This page tracks a search for the pressure that brings the lattice parameter a of ScPb2PS6 (Fm-3m) to 9.28 Å within 0.01 Å, with each run done in GPAW at the PBEsol level. The settings open to us are 0, 2, 4 and 8 GPa, and no runs are possible in between.

At 0 GPa, the first calculation yields 9.36 Å. Our current value is too high. Physics points the way here: pressure usually shortens the lattice parameters. Following that, we moved to 2 GPa and obtained 9.28 Å. That is close enough to the target of 9.28 Å, and no further runs are needed.